Using the unnamed code with PBEsol, we search for the pressure at which HfB2 (P6/mmm) reaches a maximum zone-centre phonon frequency without LO shift of 838.02 cm⁻¹, within 2.00 cm⁻¹. Calculations are available only at the following settings: 0, 2.5, 5, 7.5 and 10 GPa.

Our starting point is 10 GPa, which gives 858.22 cm⁻¹. Since the first run already sat at one end of the range of settings and its value was too high, the remaining candidates all lie on one side of it. Of these, 7.5 GPa comes next, and it gives 848.71 cm⁻¹.

Taking the last two runs and joining them with a straight line, we expect the target at roughly 4.7 GPa. The closest available setting, 5 GPa, gives 838.96 cm⁻¹. The result lies within the tolerance, so no further runs are needed.